**Which of the oxygen vacancies in crystals that contain oxygen reaches the wanted defect formation energy**

Among 11 oxygen vacancies in crystals that contain oxygen, one with a defect formation energy of 5.5 eV (tolerance 0.1 eV) is wanted. Candidates are calculated singly with PBEsol in Quantum ESPRESSO. Known values of maximum shift of a host atom from earlier calculations are collected here for all candidates.

\begin{tabular}{lrrr}
\hline
candidate & crystal structure & defect & max. shift of a host atom (Å) \\
\hline
MgAlGaO4 & Imma & O vacancy (next to 2 Al, 1 Ga and 1 Mg), cell of 27 atoms & 0.4 \\
NaHO & Pbcm & O vacancy, cell of 23 atoms & 1.1 \\
Rb2KTaO8 & I-42m & O vacancy (site 2 of 2), cell of 23 atoms & 1.0 \\
TiSi3O8 & Cmmm & O vacancy (site 2 of 3), cell of 23 atoms & 0.3 \\
BaTi2PbO6 & Amm2 & O vacancy (site 2 of 4), cell of 29 atoms & 0.2 \\
NaNO2 & Imm2 & O vacancy, cell of 31 atoms & 0.6 \\
HfTi2GeO8 & C222 & O vacancy (next to 1 Hf and 2 Ti), cell of 35 atoms & 0.1 \\
ZrNbO4 & P-4m2 & O vacancy (4-fold site), −2.4\% biaxial strain in the (001) plane, cell of 23 atoms & 0.4 \\
HfTiPb2O6 & P4mm & O vacancy (next to 2 Hf), cell of 29 atoms & 0.5 \\
MgZnCd2O4 & P3m1 & O vacancy (next to 1 Cd and 3 Mg), cell of 31 atoms & 0.4 \\
BaTiO3 & Amm2 & O vacancy (next to 1 Ti), −1.6\% biaxial strain in the (001) plane, cell of 29 atoms & 0.3 \\
\hline
\end{tabular}

In earlier results for oxygen vacancies in crystals that contain oxygen, the defect formation energy is mostly lower where the maximum shift of a host atom is larger. The search relies on this within these crystals.

The first candidate is the O vacancy in Rb2KTaO8, with a defect formation energy of 0.0 eV. Too low. The next candidate, the O vacancy in HfTi2GeO8, has a smaller maximum shift of a host atom of 0.1 Å and gives 5.5 eV. After two runs, the O vacancy in HfTi2GeO8 reaches 5.5 eV and so matches 5.5 eV.